Searching crystals that contain tin for a given minimum direct gap

Among 16 crystals that contain tin, which one has a minimum direct gap of 2.218 eV, within 0.200 eV? I find out with r2SCAN+D3(BJ) calculations in the unnamed plane-wave code, one crystal at a time.

For each candidate, the volume per atom is known from earlier work, and I collect the values in the following table.

| candidate | structure | volume per atom (Å³) |
|---|---|---|
| TiSn3SeS7 | Cm | 22.7 |
| GeSn2Se5S | Cm | 24.7 |
| Sr2HfSnO6 | I4/m | 13.3 |
| Mg2SiSnO6 | R3 | 9.8 |
| MgSn5O6 | Pmm2 | 17.2 |
| GeSn3O8 | Cmmm | 11.3 |
| SiSn | wurtzite | 26.9 |
| Ba2SnO4 | I4/mmm | 16.3 |
| Sn4Se5S3 | Cm | 25.1 |
| GeSnSe2S2 | P3m1 | 23.0 |
| Zn2GeSnAs4 | I-4 | 23.5 |
| ZrSn2SeS5 | P3m1 | 23.4 |
| SiGeSn2O8 | P2/m | 10.2 |
| SnO | Cmce | 17.8 |
| MoSiSn | P3_212 | 16.2 |
| SnS2 | Fd-3m | 23.1 |

I choose the candidates using a trend from earlier results: among crystals that contain tin, the minimum direct gap is mostly smaller where the volume per atom is larger.

My first calculation is for Zn2GeSnAs4, which gives 0.570 eV. I need a higher value, so I go to a crystal with a smaller volume per atom. For Ba2SnO4, with 16.3 Å³, I get 3.876 eV. This is too high, so I take a crystal with a larger volume per atom next: GeSnSe2S2, whose volume per atom is 23.0 Å³. It gives 0.952 eV. The result is below the target. I therefore choose SnO, with a smaller volume per atom of 17.8 Å³, and get 2.090 eV. This is the crystal I was looking for, so the search ends after four runs.